We want a crystal with a formation energy of -3.122 eV/atom, within 0.100 eV/atom, from a list of 11 crystals of space group Pmmm. Method: r2SCAN, program: unnamed code, one candidate per run.

From earlier calculations we already know the mean nearest-neighbour distance for every candidate. Here they are:

| candidate | mean nearest-neighbour distance (Å) |
|---|---|
| AlCuPd2 | 2.561 |
| HfPdWSi | 2.722 |
| Co2NiRuSi8 | 2.315 |
| Ta3MoC4 | 2.206 |
| Ti2TaNbRu4 | 2.672 |
| ZrTi3Si4 | 2.687 |
| BaSrZrPbO6 | 2.261 |
| Ti3MoSi4 | 2.571 |
| BaSrZrSnO6 | 2.229 |
| Ni5Cu4Pd3Sn4 | 2.662 |
| BaZrHfPbO6 | 2.253 |

For crystals of space group Pmmm, past results show mean nearest-neighbour distance and formation energy mostly rising together: a larger mean nearest-neighbour distance, a higher formation energy. That steers the search.

ZrTi3Si4 goes first and gives -0.522 eV/atom.

Since the value exceeds the target, the next candidate is BaSrZrSnO6, whose mean nearest-neighbour distance is smaller at 2.229 Å. Its result is -3.030 eV/atom.

That settles it: this is the crystal we were looking for.